**Selection from crystals that contain niobium by formation energy**

Calculations with MACE-MPA-0 in MACE were performed for one candidate at a time, to identify which of 11 crystals that contain niobium has a formation energy of -3.04 eV/atom within 0.10 eV/atom. The candidates and their mean nearest-neighbour distances, as obtained in earlier calculations, are as follows.

```
candidate   structure  mean nearest-neighbour distance (Å)
NbAlN2          P-3m1                                2.101
HfNbSi           Pnma                                2.656
TaNbMo6        P4/mmm                                2.767
NbAlO4           C2/m                                1.888
TaNb3P4            Pm                                2.438
ZrNb2Mo3C6       P2/m                                2.215
Ti3NbO8          C222                                1.974
TaNbW2           P2/m                                2.801
NbInO4           P2/c                                1.985
Sc2TaNbO8          Cm                                1.967
Hf5NbC2N4       P-3m1                                2.260
```

Among crystals that contain niobium, a larger mean nearest-neighbour distance has mostly gone with a higher formation energy in earlier results, and the selection was made accordingly. Starting with TaNb3P4, the formation energy comes out as -0.45 eV/atom. The value lies above the target. Sc2TaNbO8, whose mean nearest-neighbour distance is smaller at 1.967 Å, was calculated next and gives -3.15 eV/atom. Connecting the last two results by a straight line gives a mean nearest-neighbour distance of about 1.986 Å for the target. The next candidate, NbInO4 (1.985 Å), gives -2.35 eV/atom. Since the value exceeds the target, Ti3NbO8 was taken next because of its smaller mean nearest-neighbour distance of 1.974 Å. The result is -3.06 eV/atom. For Ti3NbO8, the calculated value of -3.06 eV/atom meets the target, and the search ends after four runs.